Here is the question. At which biaxial strain in the (001) plane does the density of Hf2GeSnO8 (Immm) reach 7.88 g/cm³, within 0.02 g/cm³? We answer it with PBE calculations in Quantum ESPRESSO. There are runs at -2.4, -1.6, -0.8 and 0 %. Those are the only settings we can use.

First try: −2.4 %. That gives 8.12 g/cm³.

Right now we are too high. From physics, stretching a crystal usually lowers its density. So the next run should use −0.8 %. That run gives 7.89 g/cm³.

That result falls inside the tolerance. The search ends here, with two runs in total.